We looked for the pressure that brings the density of FeNiB (Ima2) to 8.17 g/cm³ (tolerance 0.05 g/cm³), calculating with PET-OMat-S in UPET. Only 0, 4, 8 and 16 GPa can be used as settings for the runs.

Starting at 4 GPa, we obtain 7.91 g/cm³. The value so far is too low. Since pressure raises the density, the next run uses 16 GPa, which gives 8.28 g/cm³. Since 4 GPa and 16 GPa bracket the target, the next run is at 8 GPa, which gives 8.03 g/cm³. 8.17 g/cm³ falls between the results for 8 GPa and 16 GPa, two adjacent settings, but neither result is within the tolerance, so no setting qualifies. The best is 16 GPa, with 8.28 g/cm³. A straight line between them meets the target at roughly 12.5 GPa.